Target: a formation energy of −2.734 eV/atom, within 0.100 eV/atom. Candidates: 12 crystals of space group F-43m. Method: SevenNet-l3i5 in SevenNet, one candidate per run. The mean atomic mass is known for every candidate. It is listed below.

| candidate | mean atomic mass (u) |
|---|---|
| ZrZnNi4 | 65 |
| MnCoNiSi | 50 |
| Mn4ZnCdS8 | 47 |
| CaNdTaZnO6 | 53 |
| KCaZrNbO6 | 36 |
| MnCoNiGe | 61 |
| TaWMo2 | 139 |
| MnCoNiSn | 73 |
| BaSrYTaO6 | 59 |
| CsRbHfCl6 | 68 |
| VFeCoGe | 60 |
| BaLiLuTeO6 | 54 |

The choice follows a trend from earlier results for crystals of space group F-43m: where the mean atomic mass is higher, the formation energy is mostly higher.

For CaNdTaZnO6, the first candidate, the formation energy is −2.623 eV/atom.

This is too high, so a crystal with a lower mean atomic mass is next: Mn4ZnCdS8, with 47 u. It gives −0.582 eV/atom.

The value for Mn4ZnCdS8 moved away from the target. Thus mean atomic mass is not the only factor. We go on. Since the value is too high, we try KCaZrNbO6. Its mean atomic mass of 36 u is lower. The result is −2.776 eV/atom.

The result is close enough to −2.734 eV/atom, so this is the crystal looked for.